Finding the pressure that gives InF3 (R-3c) a target volume per atom

We look for the pressure that brings the volume per atom of InF3 (R-3c) to 11.716 Å³, allowing a deviation of 0.100 Å³. Each run uses r2SCAN in VASP 6.6.1. Keep in mind that the crystal can be computed at 0, 5, 10 and 15 GPa only.

We start at 5 GPa. The result is 12.938 Å³.

The value so far is too high. Since pressure lowers the volume per atom, the next setting to try is 15 GPa, which gives 11.730 Å³. This meets the target of 11.716 Å³ within the tolerance, and the search ends.